Using VASP 6.6.1 with PBEsol, we search for the biaxial strain in the (0001) plane at which the volume per atom of Sb (R-3m) equals 29.348 Å³ within 0.050 Å³. Calculations are possible at -2, -1, 0, +1 and +2 %, but not at any setting in between.

Starting at 0 %, we obtain 29.880 Å³. The current value is too high, and stretching a crystal usually gives it more volume. This points towards −1 %, where the result is 29.586 Å³. A linear estimate from the last two runs puts the target at about −1.8 %. The nearest setting we can use is −2 %, giving 29.382 Å³. That is within the tolerance, so the search finishes after three runs.